## Screening crystals of space group Pm for a target minimum direct gap

The 9 crystals of space group Pm are searched for a minimum direct gap of 2.18 eV, within 0.09 eV, by calculating one candidate at a time with HSE06 in VASP 6.6.1. All calculations use structures relaxed earlier with r2SCAN+rVV10.

The table gives the mean atomic mass, already known, for every candidate.

```
candidate    mean atomic mass (u)
SnPbTeSe                      133
WMoO6                          47
Mg2ZnGe3O6                     36
Ge8Te3Se4S                     82
GeSnTeSe                       99
Ge2Sb4Te7Se                   115
Sn8Te3Se4S                    105
Mg2ZnSn3O6                     47
GeBiSbTe4                     131
```

The choice is guided by earlier results for crystals of space group Pm: where the mean atomic mass is higher, the minimum direct gap is mostly smaller.

GeBiSbTe4 comes first and gives 0.50 eV.

This is too low, so a crystal with a lower mean atomic mass comes next: GeSnTeSe, with 99 u. It gives 1.06 eV.

Too low. Next is Mg2ZnSn3O6, whose mean atomic mass is lower at 47 u, giving 2.15 eV.

With 2.15 eV, Mg2ZnSn3O6 meets the target. The search took three runs.